Calculations with PBEsol in VASP 6.6.1 serve to establish the biaxial strain in the (001) plane at which BaCu2S2 (I4/mmm) attains a density of 6.06 g/cm³, within 0.02 g/cm³. The available runs are restricted to the settings -3, -1.5, 0, +1.5 and +3 %.

A first calculation at +3 % gives 5.77 g/cm³. The last value was too low. Because stretching a crystal usually lowers its density, the search continued at 0 %, where the value is 5.96 g/cm³.

From the last two runs, a linear estimate puts the target at approximately −1.6 %. The next run is therefore at −1.5 %, the nearest setting available, and gives 6.07 g/cm³. With 6.07 g/cm³ at −1.5 %, the target of 6.06 g/cm³ is met. In total, three runs were needed.